For MgZnO2 (P-6m2), the static permittivity is to reach 9.80, within 0.08. The biaxial strain in the (10-10) plane needed for this is found with PBEsol calculations in VASP 6.6.1. The calculations cover only the settings -1.5, -1, -0.5 and 0 %.

The first run, at −1 %, gives 10.26.

This lies above the target. To find the direction, a second run is made at −1.5 %. The result is 9.83.

This meets the target of 9.80 within the tolerance. The search is complete.